**Matching a wanted density for CdTe (zinc blende) by adjusting the pressure**

Find the pressure for which the density of CdTe (zinc blende) is 6.36 g/cm³, to within 0.03 g/cm³. The density comes from Stillinger-Weber calculations in LAMMPS. The available settings are 0, 1, 2 and 3 GPa. There are no runs at any other setting.

Starting point: 0 GPa, which gives 5.79 g/cm³. We know that pressure raises the density. With the current value too low, that points to 1 GPa, and the run there gives 5.99 g/cm³.

Draw a straight line through the last two points: it hits the target near 2.8 GPa. We take 3 GPa, the closest setting, and get 6.35 g/cm³. Inside the tolerance. The search finishes after three runs.